The aim is the biaxial strain in the (100) plane that brings the density of Ti2N (I4_1/amd) to 4.959 g/cm³ within 0.005 g/cm³. The calculations use PBEsol in VASP. Calculations are available only at -1.5, -1, -0.5 and 0 %.

The calculation at -1.5 %, the starting point, gives 5.030 g/cm³.

The value so far is too high. Since stretching a crystal usually lowers its density, the next run used -1 %, which gave 4.995 g/cm³.

A straight line through the two most recent points meets the target near -0.49 %. The run at -0.5 %, the nearest possible setting, yields 4.959 g/cm³.

The search ends at -0.5 %, where the result, 4.959 g/cm³, agrees with 4.959 g/cm³ within the tolerance.